The aim is a surface energy of 0.85 J/m² for SiC (Pmma), with a tolerance of 0.02 J/m². The required thickness of a film with (100) faces is located by a series of Tersoff calculations in LAMMPS 22 Jul 2025. The settings considered here are restricted to 4.5, 6, 7.5 and 9 Å.

A first calculation at 7.5 Å gives 0.90 J/m². This value is too high, and a single run does not show in which direction to proceed, so a second run is made at 6 Å. It gives 1.02 J/m². The last step went in the wrong direction, so 9 Å, on the other side, is tried next. It gives 0.84 J/m². With this value, the target of 0.85 J/m² is met within the tolerance, so the search was ended after three runs.